This memo reports a search among 12 crystals of space group R3 that contain oxygen for one with a minimum direct gap of 5.139 eV, to within 0.100 eV. Candidates are calculated one after another with LDA using VASP.

Earlier calculations give the volume per atom for every candidate, as listed below.

```
candidate   volume per atom (Å³)
Lu2AlGaO6                  10.84
Mg2TiGeO6                   9.72
LiTa2AgO6                  11.10
Mg2ZrGeO6                  10.25
HfPbBi2O6                  14.97
Al3GaO6                     8.64
Zn4CdSnO6                  12.75
LiNb2AgO6                  11.29
Al3Ga3WO12                  9.34
AlGaIn2O6                  10.61
MgZnSi2O6                   8.71
Mg2HfGeO6                  10.21
```

Among crystals of space group R3 that contain oxygen, a larger volume per atom has mostly gone with a smaller minimum direct gap in earlier results, and the search uses this as a guide.

The first candidate is Lu2AlGaO6, and its minimum direct gap comes out as 4.102 eV. Since the result falls short, Al3Ga3WO12 is chosen for its smaller volume per atom of 9.34 Å³. Result: 3.149 eV. The result for Al3Ga3WO12 moved away from the target, against the rule of thumb, so volume per atom is not all that counts. The search continues. Next, Al3GaO6, picked for its smaller volume per atom of 8.64 Å³ because the last value was too low. It returns 5.178 eV. Since this crystal fits, the search stops after three runs.